Our goal: tune the share of K replaced by Na until the mean nearest-neighbour distance of K2Se (antifluorite) comes to 3.06 Å, to within 0.02 Å. Each run is a PBE calculation done in GPAW 26.7.0. Keep in mind that runs are possible only at 0, 25, 50, 75 and 100 %, and at no other setting.

First we try 0 %. The result is 3.34 Å. Since the first run sat at one end of the range and its value was already too high, there is only one direction left to go. So we move to 50 %, which gives 3.18 Å. The last step helped but didn't go far enough. At 75 %, further along, we get 3.05 Å. That falls within the tolerance, so we are done.

Every run mentioned so far appears in the table below, earliest first.

<table>
<tr><th>share replaced (%)</th><th>mean nearest-neighbour distance (Å)</th></tr>
<tr><td>0</td><td>3.34</td></tr>
<tr><td>50</td><td>3.18</td></tr>
<tr><td>75</td><td>3.05</td></tr>
</table>